Runs with PBEsol in GPAW determine at which strain along [0001] under uniaxial stress the volume per atom of Rb4VGaF12 (P-3m1) comes to 17.148 Å³, within 0.040 Å³. Runs can be made at -3, -1.5, 0, +1.5 and +3 % and at no other settings.

At 0 %, the first run yields 16.970 Å³. As the value is too low and stretching a crystal usually gives it more volume, the next run uses +3 %. The result is 17.356 Å³. A linear estimate from the last two runs gives about +1.4 %. The closest setting available is +1.5 %, which yields 17.162 Å³. The result meets the target of 17.148 Å³ within tolerance, so the search stops here, after three runs.